Among 11 crystals of space group R-3m that contain oxygen, we looked for one with a density of 4.52 g/cm³, within 0.10 g/cm³. The density was calculated with r2SCAN in VASP 6.6.1, candidate by candidate. The table below lists the known mean atomic mass of each candidate.

```
candidate,mean atomic mass (u)
YAgO2,57
ZnSnO2,54
Mo2As2O,72
K2MgC2O6,20
CoPtO2,72
Sr3V2O8,38
CaHgO2,68
Sr2HgB2O6,45
Ba2ZnB2O6,42
YCuO2,46
ZrTiO4,34
```

The choice followed earlier results for crystals of space group R-3m that contain oxygen. In these, the density was mostly higher where the mean atomic mass was higher.

The search began with YAgO2, which gave 5.76 g/cm³. The result was above the target. We chose YCuO2, whose mean atomic mass was lower at 46 u. It gave 4.99 g/cm³. A linear estimate placed the target at a mean atomic mass of about 39 u. Among the remaining crystals, Sr3V2O8 was closest at 38 u. It came out at 4.45 g/cm³. That result lay within the tolerance. This was the crystal looked for, found after three runs.